### Worked example: which pressure yields the wanted mean nearest-neighbour distance for ZnS (P6_3mc)

Exercise: find the pressure for which the mean nearest-neighbour distance of ZnS (P6_3mc) equals 2.310 Å to within 0.002 Å. We use r2SCAN+D3(BJ)-ATM, as implemented in the unnamed code. Runs are possible only at the settings 0, 1.5, 3 and 4.5 GPa.

At 4.5 GPa, the calculation gives 2.286 Å. Physics helps here: pressure usually brings the atoms closer together. The current value is too low. So we move to 3 GPa. Its result is 2.298 Å.

We draw a straight line through the last two results. It meets the target near 1.5 GPa. We run at 1.5 GPa, the closest setting, and get 2.311 Å. This lies within the tolerance, so we are done.